The target is a density of 5.7 g/cm³, within 0.1 g/cm³, among 13 crystals of three elements. Each candidate is calculated separately with PET-MAD-S 1.6 in UPET.

The table lists the known mean atomic mass of every candidate.

```
candidate          mean atomic mass (u)
Au2SnTe3 (Imm2)                  149.24
GaAgTe2 (P3m1)                   108.20
PtSnSe4 (Imma)                   104.95
Sr2LaIn (Heusler)                107.24
MoSiAs (P4/nmm)                   66.32
YSc5N6 (Pmmm)                     33.14
Si2SnO6 (C2)                      30.10
GaSbP2 (Ima2)                     63.36
LaCuO2 (R-3m)                     58.61
Si10GeSn5 (P2)                    59.19
Au4AsF (P-43m)                   146.97
TiMo2Si6 (C222)                   45.36
ZrSiC2 (P3m1)                     35.83
```

In earlier results for crystals of three elements, mean atomic mass and density mostly rise together, a higher mean atomic mass coming with a higher density. The next candidate is chosen accordingly.

The search starts with Au2SnTe3: 7.6 g/cm³. This is above the target. A candidate with a lower mean atomic mass should help, and PtSnSe4 has one, at 104.95 u. Its result is 6.8 g/cm³. By a straight line through the last two points, the target lies at a mean atomic mass near 44.05 u. The closest candidate left, TiMo2Si6 at 45.36 u, yields 5.6 g/cm³. Being close enough to 5.7 g/cm³, this crystal ends the search.